## Candidate search for a specified maximum zone-centre phonon frequency without LO shift among crystals that contain cadmium

This search looked for a crystal among 15 crystals that contain cadmium whose maximum zone-centre phonon frequency without LO shift was 232.74 cm⁻¹ to within 20.00 cm⁻¹. Each candidate was calculated separately with SevenNet-0 in SevenNet.

Earlier calculations had already given volume per atom for every candidate. These values are listed below.

```
candidate	structure	volume per atom (Å³)
Cd2Fe6CN	P4/mmm	11.65
GaInCdO4	R3m	13.30
MgZn2CdTe4	Cm	32.37
CdPbO3	R-3	14.73
CdSnO3	Cm	13.05
Sc2Zn2CdO6	R3m	13.31
ZnCd4Te4Se	R3m	33.70
Cd5HgSe2S4	P3m1	27.64
Hf5Cd	P-62m	22.11
CaZn6CdS8	P-42m	22.20
Cd4Te2SeS	Pm	32.09
CsCdF3	cubic perovskite	19.06
NaLaCd4P4	P2/m	23.30
BeCd3Te2Se2	P3m1	29.44
Mg4Cd3O7	Imm2	14.18
```

For crystals that contain cadmium, earlier results indicated that maximum zone-centre phonon frequency without LO shift mostly fell as volume per atom rose, with a larger volume per atom giving a lower maximum zone-centre phonon frequency without LO shift. Candidates were chosen accordingly. The first candidate was Sc2Zn2CdO6, with a maximum zone-centre phonon frequency without LO shift of 608.89 cm⁻¹. Being too high, the value called for a crystal with a larger volume per atom. Cd4Te2SeS, at 32.09 Å³, was chosen and gave 225.59 cm⁻¹. Its result lay close enough to the target of 232.74 cm⁻¹, so this was the crystal that was looked for.